At which share of N replaced by O does the maximum gap near the Fermi level of Si3Ge3N8 (P-6) reach 2.77 eV, within 0.05 eV? Calculations with PBE in VASP answer this. The crystal structures were relaxed with PBEsol before these calculations. Values are available at 0, 4.17, 6.25 and 12.5 %. Other settings have no entries.

We start at 12.5 %. This gives 2.28 eV. The first result, from an end setting, was too low. Settings on one side are all that is left. We try 6.25 % next. The result is 2.67 eV. The last two runs give a linear estimate of about 4.6 %. The next run is at 4.17 %, the nearest available setting. It gives 2.80 eV. That is within the tolerance. In total the search took three runs.